### The biaxial strain in the (0001) plane that gives MnTe (NiAs type) a chosen density

The target is a density of 6.48 g/cm³ for MnTe (NiAs type), within 0.02 g/cm³. The setting to vary is biaxial strain in the (0001) plane. Each run uses PBE in Quantum ESPRESSO. The settings at which a calculation may be performed are restricted to -3, -2, -1 and 0 %.

Start at 0 %. The result is 6.36 g/cm³.

So far the result was too low. It is known that stretching a crystal usually lowers its density. That pointed to -2 % as the next setting. The run gave 6.51 g/cm³.

Between -2 % and 0 % the value crosses the target. A run at -1 % is made inside that range. It yields 6.43 g/cm³.

No setting meets the target of 6.48 g/cm³. The target lies between the results for -2 % and -1 %. These two settings are neighbours. Neither result is within the tolerance. The closest is -2 %, at 6.51 g/cm³. A straight line between the two results reaches 6.48 g/cm³ at about -1.6 %.